For TiO2 (I4_1/amd), we search for the biaxial strain in the (001) plane that gives a minimum direct gap of 3.04 eV within 0.01 eV. The calculations use r2SCAN in VASP. The available settings are -2, -1, 0, +1 and +2 %, and no others.

A first calculation at +1 % gives 2.82 eV.

This lies below the target, and a single run does not show which way to go, so we make a second run at 0 %, which gives 2.88 eV.

Drawing a straight line through the last two results, we expect the target at about −2.7 %. The nearest setting, −2 %, yields 3.04 eV.

The result meets the target within the tolerance, and the search stops after three runs.